Required pressure for a given minimum optical phonon frequency of GeTe (R3m)

The question is at which pressure the minimum optical phonon frequency of GeTe (R3m) reaches 74.79 cm⁻¹, within 0.30 cm⁻¹. I answer it with LDA calculations in SIESTA. For this check, calculations are possible at 0, 1.5, 3 and 6 GPa only, and I cannot add intermediate settings.

The first run, at 0 GPa, gives 77.72 cm⁻¹. The first run was at the end of the setting range, and its value was too high. With only one direction left, I moved to 3 GPa, which gave 73.78 cm⁻¹.

Somewhere between 0 GPa and 3 GPa the result should pass the target. At 1.5 GPa, inside that range, I get 74.63 cm⁻¹. This is close enough to the target of 74.79 cm⁻¹, and the search ends after three runs. Exactly 74.79 cm⁻¹ would need about 1.42 GPa, interpolated between the runs.

All runs from the steps above appear below in chronological order.

```
pressure (GPa)	min. optical phonon at Γ (cm⁻¹)
0	77.72
3	73.78
1.5	74.63
```